The aim is to find the biaxial strain in the (001) plane that gives SrC2S2N2 (C2/c) a volume per atom of 17.9 Å³, to within 0.1 Å³. We run calculations with PET-OMAD-S in UPET 0.3.1 to find it. The runs are limited to -3, -2, -1 and 0 %.

The first run is at 0 %. It gives 18.6 Å³.

The value so far is too high. We know that stretching a crystal usually gives it more volume. So the next run used -2 %. It gave 18.1 Å³.

We draw a straight line through the last two results. It meets the target at about -2.8 %. So we run at -3 %, the closest available setting, and get 17.9 Å³.

This is within the tolerance, and the search is finished.